At which biaxial strain in the (010) plane does GeSn2Pb3 (Imm2) attain a mean nearest-neighbour distance of 2.843 Å, to within 0.002 Å? This was determined from PBEsol calculations performed with VASP. Calculations are available only at the following settings: 0, +1.5, +3 and +4.5 %.

We began at 0 %, which yields 2.797 Å. It is known that stretching a crystal usually moves its atoms apart. As the value so far was too low, the search moved to +3 %, where the result was 2.829 Å. A linear estimate from the last two results places the target near +4.3 %. At the closest available setting, +4.5 %, we obtain 2.843 Å. The result is within the tolerance, so no further runs were required.